Finding a crystal with a set volume per atom among crystals that contain titanium

To find a volume per atom of 15.7 Å³, within 0.2 Å³, among 8 crystals that contain titanium, we calculate the volume per atom of single candidates in turn, with PBE+D3(BJ) in GPAW. We start from the mean atomic mass of the candidates, known in advance and given in the following table.

```
candidate          mean atomic mass (u)
TiS2 (CdI2 type)                   37.3
Ti3AlC (Pm-3m)                     36.5
TiSi (Cmmm)                        38.0
TiSi2 (P6/mmm)                     34.7
TiTe2 (CdI2 type)                 101.0
TiC (rock salt)                    29.9
TiSe (CsCl type)                   63.4
BaTiO3 (P4mm)                      46.6
```

Among crystals that contain titanium, a higher mean atomic mass has mostly gone together with a larger volume per atom in earlier results, and this guides our choice.

The first candidate is BaTiO3, and its volume per atom comes out as 13.1 Å³. We fall short of the target, so the next candidate is TiSe, with a higher mean atomic mass of 63.4 u. Its result is 15.6 Å³. This crystal meets the requirement, which completes the search.